Which biaxial strain in the (0001) plane brings PdTe2 (CdI2 type) to the wanted mean nearest-neighbour distance

To find the biaxial strain in the (0001) plane at which the mean nearest-neighbour distance of PdTe2 (CdI2 type) comes to 2.7084 Å (within 0.0010 Å), I did a series of PBEsol calculations with GPAW 26.7.0. Only -0.8, 0, +0.8 and +1.6 % are available as settings for these runs.

At 0 %, the first result was 2.6935 Å. With the current value too low, and given that stretching a crystal usually moves its atoms apart, the sensible next step was +0.8 %. It produced 2.7005 Å.

From a linear estimate through the last two runs, the target should be at about +1.70 %. At +1.6 %, the nearest available setting, the result was 2.7080 Å. Since that falls inside the tolerance, no further runs were needed. In total it took three runs.

In case it helps, the table below has each of these runs, in the order they were made.

| strain (%) | mean nearest-neighbour distance (Å) |
|---|---|
| 0 | 2.6935 |
| 0.8 | 2.7005 |
| 1.6 | 2.7080 |